# Finding the share of Cd replaced by Hg that gives CdTe (zinc blende) the wanted volume per atom

Here the target is a volume per atom of 35.48 Å³ for CdTe (zinc blende), within 0.03 Å³, and the quantity we vary is the share of Cd replaced by Hg. Calculations are done with PBE+D3 in CP2K. Keep in mind that calculations are available only at 0, 25, 50, 75 and 100 %, so the answer has to be one of these settings.

The first run, at 25 %, gives 35.28 Å³.

The value is below the target. With only one point we cannot yet tell the direction, so we try 50 %, which gives 35.47 Å³.

That is within the tolerance, which ends the search after two runs.